The aim here is to identify, among 14 sheets that contain zirconium, a crystal whose work function equals 5.553 eV within 0.050 eV. Candidates are calculated one after another with PBE in VASP 6.6.1.

Previous calculations supply the following values of the mean nearest-neighbour distance for the candidates.

```
candidate    mean nearest-neighbour distance (Å)
ZrWS4                                       2.46
ZrTaMoS6                                    2.48
ZrTaSnSe2S4                                 2.54
ZrWSe2S2                                    2.51
ZrMoS4                                      2.46
ZrTiPTe2                                    2.67
ZrHf3Te4Se4                                 2.75
Zr2HfPtTe8                                  2.82
ZrTiBi2Br2                                  2.79
ZrTiSe2S2                                   2.52
ZrHfNbSe6                                   2.65
ZrMoSe4                                     2.60
ZrVS4                                       2.43
ZrHfTiSe6                                   2.62
```

Earlier results for sheets that contain zirconium show that those with a larger mean nearest-neighbour distance mostly have a smaller work function, and this guides the choice of candidates. The search begins with ZrHfNbSe6, whose work function is calculated to be 5.128 eV. This result is too low, so a crystal with a smaller mean nearest-neighbour distance is taken next: ZrTaSnSe2S4, with a mean nearest-neighbour distance of 2.54 Å. It gives 5.531 eV. The result matches the target of 5.553 eV, so this crystal is the one sought.